# Finding a target minimum direct gap among crystals that contain indium

This search goes through 13 crystals that contain indium until one reaches a minimum direct gap of 4.9 eV within 0.1 eV. Calculations use r2SCAN in VASP, one candidate at a time. The formation energy of each candidate is known from earlier calculations:

| candidate | structure | formation energy (eV/atom) |
|---|---|---|
| Zn2AlIn3O8 | R-3m | −2.02 |
| In2SeS2 | Imm2 | −0.70 |
| Ba2TaInO6 | Fm-3m | −3.01 |
| In3BN4 | R-3m | 0.56 |
| ScGaIn2N4 | R-3m | −0.53 |
| Sc2In2BN5 | R3m | −0.47 |
| Sc2AlIn2N5 | R-3m | −1.08 |
| Sc2GaInS6 | R3 | −1.40 |
| AlGaIn2N4 | Cmmm | −0.20 |
| LiInSe2 | I-42d | −1.05 |
| Sc4GaIn2N7 | I4mm | −1.23 |
| AlGaIn2Sb4 | Pmm2 | −0.23 |
| GaInN2 | R3m | −0.31 |

Among crystals that contain indium, a higher formation energy has mostly gone with a smaller minimum direct gap in earlier results. The search uses this to pick candidates.

Starting with In2SeS2, we obtain a minimum direct gap of 0.7 eV. Since the value is too low, we choose Zn2AlIn3O8, whose formation energy is lower at −2.02 eV/atom. The result is 2.3 eV. Too low. The next candidate, Ba2TaInO6, has a lower formation energy of −3.01 eV/atom and gives 4.8 eV. This crystal matches the target of 4.9 eV, and the search ends after three runs.